We want the biaxial strain in the (100) plane at which GaIn2AuP4 (Pmm2) has a density of 5.79 g/cm³, to within 0.01 g/cm³. The runs use PBEsol in VASP. The available settings are -2.4, -1.2, 0, +1.2 and +2.4 %. There are no runs at any other setting.

At +2.4 %, the result is 5.50 g/cm³. We know that stretching a crystal usually lowers its density. With the current value too low, that points to 0 %, and the run there gives 5.65 g/cm³.

A linear estimate from the last two runs gives about −2.2 %. The closest available setting is −2.4 %, and it gives 5.79 g/cm³. That is close enough to 5.79 g/cm³, within the tolerance, so the search ends after three runs.